A search over biaxial strain in the (001) plane for a target in-plane stress in ZrFe2Si2 (I4/mmm)

Aim of this experiment: find the biaxial strain in the (001) plane that brings the in-plane stress of ZrFe2Si2 (I4/mmm) to -4.570 GPa (tolerance 0.700 GPa). Method: PBEsol, as implemented in Quantum ESPRESSO. Each run must use one of the settings -2.4, -1.2, +1.2 and +2.4 %. Other settings are not available.

We start at +2.4 % and obtain 6.393 GPa.

Known from physics: more stretching needs more tensile stress. With the current value too high, the search moves to +1.2 % and obtains 3.130 GPa.

From a linear estimate through the two most recent runs, the target should lie at about -1.6 %. The next run is at -1.2 %, the nearest available setting, and gives -3.296 GPa.

Right direction, not far enough. A run at -2.4 % gives -6.758 GPa.

Between -2.4 % and -1.2 % there is no further setting to try. Their results bracket the target of -4.570 GPa, but neither lies within the tolerance, so the search stops here. We report -1.2 % as the closest, with -3.296 GPa, and note that a linear interpolation places the target at about -1.6 %.